This section searches 8 crystals that contain magnesium for a band gap of 0.280 eV within 0.060 eV. Each candidate is calculated in turn with PBEsol+D3(BJ) in GPAW. Before these calculations, the crystal structures are relaxed with PBE.

The table below lists the known mean atomic mass of every candidate.

```
candidate    structure  mean atomic mass (u)
Mg4Te3S          P-4m2                  64.0
MgZnSi2O6           R3                  24.2
MgZnO2            R-3m                  30.4
Mg2In2O5          C2/m                  39.8
Mg2Hg2TeSe3         Cm                 101.8
MgZnSeS           P3m1                  50.2
Mg2Cd2TeSe3         Cm                  79.7
Mg2Zn2TeSe3         Cm                  68.0
```

For crystals that contain magnesium, earlier results link a higher mean atomic mass to a mostly smaller band gap, and the search relies on this link.

We begin with Mg2Zn2TeSe3, which gives 1.308 eV. To bring the result down, we take a crystal with a higher mean atomic mass, namely Mg2Hg2TeSe3 at 101.8 u. Its result is 0.281 eV. This crystal is the one the search looks for, so it ends here.